Which of 14 crystals that contain indium reaches a shear modulus of 30.68 GPa, within 3.00 GPa? To answer this, I computed the shear modulus of one candidate at a time with PBEsol in VASP.

The following table gives the previously calculated formation energy for each candidate.

```
candidate      structure  formation energy (eV/atom)
InAlN2               R3m                     −0.6541
Ga3InN4               Cm                     −0.4270
InCuPt      half-Heusler                     −0.0895
GaIn2P3            I-4m2                     −0.2470
InCd2AuSe4         I-42m                     −0.4019
GaInB2N4             I-4                     −0.5700
Al5InP6             Pmm2                     −0.5060
ScInSi2O7             C2                     −2.8077
TaNbIn2O8             P2                     −2.3985
GaInAs2              R3m                     −0.2261
AlInAs2              R3m                     −0.2932
GaInP2             P-4m2                     −0.2812
GaInB2N4            P2/m                     −0.3869
InAu2             I4/mmm                     −0.1571
```

Earlier results for crystals that contain indium show that those with a higher formation energy mostly have a lower shear modulus. I used this trend to guide the choice of candidates.

1. I began with GaInP2 and found a shear modulus of 40.45 GPa.
2. With the result too high, I selected InCuPt, which has a higher formation energy of −0.0895 eV/atom. It yielded 14.17 GPa.
3. Drawing a straight line through the two most recent points, I expect the target at a formation energy of roughly −0.2099 eV/atom. I therefore calculated GaInAs2, whose formation energy of −0.2261 eV/atom is the closest left, and obtained 31.72 GPa.

With this result inside the tolerance, I identified this crystal as the one sought.